The question here was which of the 15 crystals that contain aluminium reaches a Young's modulus of 137.77 GPa to within 5.00 GPa. I used PBE in CP2K and calculated the candidates one after the other.

I started from earlier calculations of the formation energy, which I collected for all candidates in this table:

```
candidate	structure	formation energy (eV/atom)
AlAuO2	R-3m	-1.87
LaAlO3	R-3c	-3.24
Al4CuPt	P4/mmm	-0.53
AlSb	Cmcm	0.06
Al6SbAs3P2	P31m	-0.49
Al2SbP	P-4m2	-0.36
AlAs	wurtzite	-0.48
Al2InSb3	P3m1	-0.16
Al4P2S3	P-6m2	-0.51
Al2CoCu	P4/mmm	-0.40
Al4AsP3	R3m	-0.62
AlPd	CsCl type	-0.84
Al4Sb3As	R3m	-0.24
Al2CoCu	Heusler	-0.35
AlBSb2	R3m	0.31
```

My choice was guided by a trend in earlier results for crystals that contain aluminium: those with a higher formation energy mostly have a lower Young's modulus.

1. For Al2SbP, the first candidate, I got a Young's modulus of 93.74 GPa.
2. To bring the result up, I went to AlPd, which has a lower formation energy (-0.84 eV/atom). Its result was 137.19 GPa.

I took this crystal as the answer, having made two runs.